The electron affinity of 11 films that contain oxygen is calculated one candidate at a time, with optB88-vdW in CP2K, until one reaches 4.907 eV within 0.100 eV. The structures used here were relaxed with PBEsol in advance. The table gives the band gap of every candidate from earlier calculations.

| candidate | crystal structure | film | band gap (eV) |
|---|---|---|---|
| AlInO3(10-10) | P6_3/mmc | 5.6 Å | 1.55 |
| HfTiO4(010) | P2_1/m | 5.8 Å | 4.12 |
| Al2Si2O7(001) | C2/c | 13.2 Å | 4.88 |
| TiGeO4(001) | P2_1/c | 7.4 Å | 1.88 |
| ScInO3(001) | C2/m | 19.7 Å | 2.77 |
| ZrTiO4(100) | Pmn2_1 | 5.8 Å | 4.13 |
| Hf3Se2O4(100) | – | 8 Å, Se at the surface | 0.86 |
| Bi2O3(001) | P-42_1c | 11.1 Å | 1.82 |
| HfO2(100) | – | 8 Å, O at the surface | 4.13 |
| LaYO3(11-20) | P3m1 | 7.6 Å | 2.74 |
| NbGaO4(001) | C2/m | 6.3 Å | 3.75 |

Among films that contain oxygen, those with a larger band gap have mostly had a smaller electron affinity in earlier results, and the search uses this. The first candidate is Al2Si2O7(001), with an electron affinity of 2.245 eV. The value lies below the target, so Bi2O3(001) is chosen for its smaller band gap, 1.82 eV. It yields 5.044 eV. The last two results, joined by a straight line, suggest a band gap of about 1.97 eV. The nearest candidate still available is TiGeO4(001) at 1.88 eV. It gives 4.928 eV. That is close enough to the target, and this crystal is the one looked for.